Which of 12 crystals of space group Cmmm has a density of 10.2 g/cm³, to within 0.3 g/cm³? To answer this, candidates are calculated one after another with PBEsol in VASP. The candidates are listed below together with their mean atomic mass, which is known beforehand.

\begin{tabular}{lr}
\hline
candidate & mean atomic mass (u) \\
\hline
Zr3HfC2N2 & 63.0 \\
TaVAl6 & 49.2 \\
Al4CoNiIr2 & 76.2 \\
Ba2SrSn3O9 & 57.5 \\
NbVS4 & 45.3 \\
Al3RhRu2 & 64.3 \\
FeNiBi2 & 133.1 \\
LaYPt4Si4 & 112.0 \\
Fe4Co5Pd & 62.4 \\
Cs2Ge2BrCl5 & 66.8 \\
Al3CoNi2 & 42.9 \\
Cs5Br2Cl3 & 93.1 \\
\hline
\end{tabular}

For crystals of space group Cmmm, earlier results indicate that the density is mostly higher where the mean atomic mass is higher. This trend is used to choose the next candidate. The search begins with Fe4Co5Pd, which gives 9.1 g/cm³. This is too low, so a crystal with a higher mean atomic mass is taken next. The choice is Al4CoNiIr2, with a mean atomic mass of 76.2 u, and it gives 10.1 g/cm³. The search among the crystals is therefore complete, with this crystal meeting the target of 10.2 g/cm³.